Calculations with PET-OMat-S in UPET locate the biaxial strain in the (0001) plane that brings the density of Ca2AlCd2As (P-6) to 4.684 g/cm³, within 0.005 g/cm³. The computed data cover only the settings -1, -0.5, 0, +0.5 and +1 %.

Run one, at 0 %, gives 4.631 g/cm³. With the current value too low, the search moves to -0.5 %, because stretching a crystal usually lowers its density. This setting gives 4.659 g/cm³.

By a straight line through the two latest runs, the target lies at about -0.95 %, so -1 % is next, giving 4.685 g/cm³. As this lies within the tolerance, no further runs are needed. The search took three runs.